Using PBEsol in Quantum ESPRESSO, we look for the biaxial strain in the (100) plane that brings the mean nearest-neighbour distance of Cs2CdPbBr6 (P4/mmm) to 3.026 Å, within 0.003 Å. Keep in mind that the settings are fixed in advance. Only -1.5, 0, +1.5 and +3 % can be used.

The search begins with a run at 0 %, which gives 3.003 Å.

At this point the value is too low. It is known that stretching a crystal usually moves its atoms apart, so the search moves to +3 %. The result there is 3.026 Å. This meets the tolerance, and the search finishes.